We sought the share of Hf replaced by V at which the transverse speed of sound of HfB2 (P6/mmm) reaches 5.6 km/s, within 0.1 km/s. The transverse speed of sound was calculated with PBEsol in VASP 6.6.1. Only 0, 33.3, 66.7 and 100 % are available as settings for the runs.

We started at 100 %. This gives 7.0 km/s. Since the first run used an extreme setting and came out too high, the search could only continue in one direction. 66.7 % was next and gave 5.6 km/s. This lies within the tolerance, which ends the search after two runs.